### Adjusting strain along [001] under uniaxial stress to reach a target maximum zone-centre phonon frequency without LO shift in Hf2GeN4 (I-42d)

For Hf2GeN4 (I-42d), the strain along [001] under uniaxial stress is varied until the maximum zone-centre phonon frequency without LO shift comes to 806 cm⁻¹ within 1 cm⁻¹, with each run calculated by r2SCAN in the unnamed plane-wave code. For now, the runs are limited to the settings -2.4, -1.2, 0, +1.2 and +2.4 %.

The first run, at 0 %, gives 796 cm⁻¹. Since the value is too low and a single run gives no direction, -2.4 % is tried next, with a result of 805 cm⁻¹. The search is complete after two runs, since the value meets the tolerance.